We search for the biaxial strain in the (001) plane that brings the density of MgHgS2 (P-4m2) to 4.793 g/cm³, allowing 0.005 g/cm³, using PET-OMat-S in UPET. Only the settings -2, -1, 0, +1 and +2 % can be computed, and the search is restricted to them.

The search begins at 0 %, which gives 4.816 g/cm³.

The current result is too high, and stretching a crystal usually lowers its density. The search accordingly continues with +2 % and obtains 4.776 g/cm³.

Drawing a straight line through the last two points gives about +1.1 %. The nearest setting we can use, +1 %, yields 4.794 g/cm³.

That meets the target of 4.793 g/cm³ within the tolerance. The search ends after three runs.

Every run described above appears in the following table, in order of execution.

```json
[
  {"strain (%)": 0, "density (g/cm³)": 4.816},
  {"strain (%)": 2, "density (g/cm³)": 4.776},
  {"strain (%)": 1, "density (g/cm³)": 4.794}
]
```